Target in-plane stress of MnCo2Pd2 (R3m) and the corresponding biaxial strain in the (0001) plane

An in-plane stress of 3.41 GPa, within 0.60 GPa, was sought for MnCo2Pd2 (R3m) by varying the biaxial strain in the (0001) plane. All runs were performed with PBEsol in VASP. Only the values -2.4, -1.2, +1.2 and +2.4 % can be sampled in the calculations.

A first run was made at +2.4 % and gave 7.18 GPa.

The result up to this point was too high. This, together with the fact that more stretching needs more tensile stress, led to +1.2 % being calculated next, and 3.82 GPa was obtained. The value agrees with the target of 3.41 GPa within the tolerance, and the search was therefore stopped after two runs.